# Target density for MgTiO3 (I4/mcm): search over pressure

Task: find the pressure at which the density of MgTiO3 (I4/mcm) reaches 3.787 g/cm³, within 0.006 g/cm³. Each run calculates the density with PBE in Quantum ESPRESSO 7.5. Calculations can be run at 0, 2, 4 and 6 GPa and at no other settings.

The first run, at 6 GPa, gives 3.870 g/cm³.

So far the value is too high. Given that pressure raises the density, 2 GPa is run next and produces 3.790 g/cm³. The result lies within the tolerance of the target, and the search stops after two runs.